This entry determines the pressure at which Y3ZnTlP4 (P-43m) attains a volume per atom of 29.63 Å³, within a tolerance of 0.10 Å³. The calculations use PBE and were run in the unnamed code. It should be understood that results can be obtained solely at 0, 1, 2 and 3 GPa.

At 0 GPa, the starting point, the result is 30.34 Å³.

At this stage the result is too high. It is known that pressure lowers the volume per atom, and the search therefore moves to 1 GPa, where the value is 29.62 Å³.

This value lies within the tolerance, so no further runs are needed.

Exactly 29.63 Å³ would, on interpolation between the runs, correspond to a setting of about 0.99 GPa.